The question here is which biaxial strain in the (10-10) plane brings the density of YMnO3 (P6_3/mmc) to 4.85 g/cm³, within 0.01 g/cm³. I ran PET-OMat-S in UPET 0.3.1 to find it. The available runs cover -1, 0, +1 and +2 % and nothing in between.

I start at 0 % and get 4.95 g/cm³. At this point the value was too high, and it is known that stretching a crystal usually lowers its density. Following that, I tried +1 %, which gave 4.90 g/cm³. The linear estimate from the last two points is +2.0 %. I take +2 % as the nearest available setting. It gives 4.85 g/cm³. That is close enough, so no further runs were needed.